# Ge (P6_3/mmc): adjusting biaxial strain in the (0001) plane to obtain a required density

For Ge (P6_3/mmc), the question is which biaxial strain in the (0001) plane yields a density of 4.94 g/cm³, within 0.01 g/cm³. The answer is sought through PBE calculations performed with VASP 6.6.1. Calculations are available only at the following settings: -0.75, 0, +0.75 and +1.5 %.

The first run, at 0 %, gives 5.00 g/cm³. At this stage the result is too high. It is known that stretching a crystal usually lowers its density. The search therefore moves to +1.5 %, where the value is 4.87 g/cm³. A linear estimate from the last two results places the target near +0.69 %. At +0.75 %, the closest setting available, the value is 4.94 g/cm³. With this result inside the tolerance, the search stops.

Table of all runs, listed in the order of execution:

```
strain (%)  density (g/cm³)
0                      5.00
1.5                    4.87
0.75                   4.94
```